Target: a mean nearest-neighbour distance of 2.8923 Å for GaIn4Sb4As (R-3m), within 0.0010 Å, to be reached by adjusting the pressure. Runs use r2SCAN in VASP 6.6.1. We can run at 0, 0.5, 1 and 2 GPa, nothing in between.

The first run, at 0 GPa, gives 2.9201 Å. Current result too high, and pressure usually brings the atoms closer together, so the search moves to 1 GPa. Result: 2.9056 Å. A linear estimate from the last two runs points to about 1.92 GPa. The closest available setting, 2 GPa, gives 2.8922 Å. The search ends with this run, as the result lies within the tolerance.